The aim is to find, among 11 crystals that contain germanium, one with a shear modulus of 108.5 GPa, within 4.0 GPa. Candidates are calculated one after the other with PBEsol in VASP. Earlier calculations give the mean nearest-neighbour distance of each candidate:

```
candidate                  mean nearest-neighbour distance (Å)
CsGeI2Br (Cm)                                             2.93
Hf2SiGeO8 (P2/m)                                          1.89
GeSnO3 (cubic perovskite)                                 2.17
Cs2Ge2O3 (R-3m)                                           2.25
HfGe2SnO8 (Cmm2)                                          1.93
ScInSiGeO7 (P1)                                           1.76
ZrGe2SnO8 (C222)                                          1.93
TiGe2SnO8 (Cmmm)                                          1.92
ZrGeO4 (Pc)                                               1.87
Cd2SiGeP4 (I-4)                                           2.34
SrZnCuGe2 (I-4m2)                                         2.66
```

Previous results on crystals that contain germanium indicate that the shear modulus is mostly lower when the mean nearest-neighbour distance is larger. This trend directs the search.

First, SrZnCuGe2 is calculated. Result: 43.8 GPa.

The result falls short of the target. Next comes HfGe2SnO8, whose mean nearest-neighbour distance is smaller at 1.93 Å. Result: 110.5 GPa.

The crystal meets the criterion, so no further candidate is needed. Total: two runs.